This brief seeks the share of Al replaced by Ga that brings the lattice parameter c of AlN (wurtzite) to 5.1398 Å within 0.0100 Å, using PET-OMat-S in UPET 0.3.1. The available settings are limited to 0, 25, 50, 75 and 100 %.

At 75 %, the first result is 5.1893 Å. This is too high, and one run does not show which way to move, so a second run is made at 25 %. It gives 5.0760 Å. A linear estimate from the last two runs puts the target near 53 %. The closest setting available, 50 %, gives 5.1390 Å. The result is close enough to the target, and no further runs are needed.